The search seeks, among 12 crystals of space group I-4, one with a band gap of 0.87 eV to within 0.06 eV, calculating each candidate in turn with PBE in GPAW.

The candidates, with their known mean atomic mass:

| candidate | mean atomic mass (u) |
|---|---|
| GaCuBSe4 | 65.71 |
| AlGaHg2S4 | 78.27 |
| TiSnSe4 | 80.41 |
| MgCu2SnTe4 | 97.56 |
| Cu2HgSnS4 | 71.83 |
| SiC5N8 | 14.30 |
| Al2CuAgS4 | 44.20 |
| InAgW2O8 | 59.86 |
| VZn2InAs4 | 74.53 |
| MgTiCu2Te4 | 88.71 |
| ScZnCdCuS4 | 51.82 |
| AlGaAu2S4 | 77.36 |

The choice is guided by earlier results for crystals of space group I-4, in which the band gap is mostly smaller where the mean atomic mass is higher. The first calculation, of AlGaHg2S4, yields 0.00 eV. Since the value is too low, ScZnCdCuS4 follows, with its lower mean atomic mass of 51.82 u. The result is 1.56 eV. From the last two results, a linear estimate gives a mean atomic mass of about 63.52 u. The closest candidate left is GaCuBSe4 (65.71 u), which gives 0.00 eV. The last two results, joined by a straight line, point to a mean atomic mass near 57.96 u. Among those left, InAgW2O8 at 59.86 u is closest, and it gives 0.84 eV. This meets the target of 0.87 eV within the tolerance, so the crystal is the one looked for.